The aim was a density of 3.01 g/cm³ for Al4C3 (R-3m), within 0.01 g/cm³, by adjusting the biaxial strain in the (0001) plane. All runs were PBEsol calculations in VASP 6.6.1. The set-up only allows runs at -2.4, -1.6, -0.8 and 0 %, so I can't check any intermediate values.

The first run, at -1.6 %, gave 3.06 g/cm³.

So far the value had come out too high. As stretching a crystal usually lowers its density, the sensible next step was -0.8 %, and that run gave 3.01 g/cm³.

That falls within the tolerance, so no further runs were needed.